The aim is to determine the strain along [100] under uniaxial stress for which Ta2O5 (Pmmn) attains a minimum direct gap of 2.726 eV, within a tolerance of 0.005 eV. The calculations are carried out in VASP with PBEsol. Calculations are available only at the following settings: -1, -0.5, 0, +0.5 and +1 %.

Starting at 0 %, the value obtained is 2.704 eV. The value is too low, and one run alone does not indicate how the setting should change. A second calculation at -0.5 % yields 2.727 eV.

This is close enough to the target of 2.726 eV to satisfy the tolerance. The search therefore ends, having required two runs. If the runs are interpolated, a value of precisely 2.726 eV corresponds to a setting of approximately -0.478 %.